Aim: among 11 crystals of space group R-3m that contain molybdenum, find one with a Young's modulus of 316.50 GPa, within 7.00 GPa. Candidates are calculated one by one with EAM in LAMMPS. Mean nearest-neighbour distance of each candidate, from earlier calculations:

```
candidate  mean nearest-neighbour distance (Å)
TaW6Mo                                   2.753
Ti3Mo2                                   2.763
AgMo                                     2.870
W2Mo5                                    2.725
FeMo3                                    2.671
Ta3Mo2                                   2.760
Ta2Mo3                                   2.738
ZrTaW2Mo4                                2.746
Ta2W4Mo                                  2.732
TiMo3                                    2.746
TiTaW2Mo4                                2.751
```

Earlier results for crystals of space group R-3m that contain molybdenum show that a larger mean nearest-neighbour distance mostly goes with a lower Young's modulus. This guides the choice of the next candidate.

Run 1: Ta3Mo2. Result 230.74 GPa.

Since the value is below the target, W2Mo5 follows, with its smaller mean nearest-neighbour distance of 2.725 Å. It gives 347.08 GPa.

A straight line through the last two results puts the target at a mean nearest-neighbour distance of about 2.734 Å. Nearest among those left: Ta2W4Mo (2.732 Å), giving 313.89 GPa.

The target was 316.50 GPa, and this crystal meets it. Search stopped after three runs.